Tuning the transverse speed of sound of BaCd (CsCl type) by share of Cd replaced by Zn

This section asks which share of Cd replaced by Zn gives BaCd (CsCl type) a transverse speed of sound of 1.556 km/s, within 0.010 km/s, and answers it with PET-OMAD-S calculations in UPET. Calculations can be done at 0, 33.3, 66.7 and 100 % and at no other setting.

A first calculation at 100 % yields 1.711 km/s. A value that is too high at the outermost setting leaves a single direction open. The search therefore continues with 66.7 % and obtains 1.619 km/s. The last two runs, joined by a straight line, point to about 44 %. At 33.3 %, the nearest setting available, the result is 1.551 km/s. With this value the target of 1.556 km/s is met, and no further run is needed.

For reference, the runs are listed below in the sequence in which they were performed.

| share replaced (%) | transverse speed of sound (km/s) |
|---|---|
| 100 | 1.711 |
| 66.7 | 1.619 |
| 33.3 | 1.551 |